**Biaxial strain in the (110) plane needed for a given minimum direct gap in SnO2 (rutile)**

The aim is to find the biaxial strain in the (110) plane at which SnO2 (rutile) has a minimum direct gap of 1.505 eV, within 0.040 eV. Method: r2SCAN in VASP. The available settings are 0, +1.2, +2.4 and +3.6 %, and no others can be run.

The search starts at 0 %, with a result of 1.733 eV. Starting at the extreme setting left a value that is too high. Every remaining setting lies on one side. The next run uses +2.4 % and gives 1.242 eV. By a straight line through the last two points, the target lies at about +1.1 %. +1.2 % is the nearest setting and gives 1.486 eV. The result lies within the tolerance, so no further run is needed.

The runs, in the order in which they were carried out, are as follows.

```
strain (%)  minimum direct gap (eV)
0                             1.733
2.4                           1.242
1.2                           1.486
```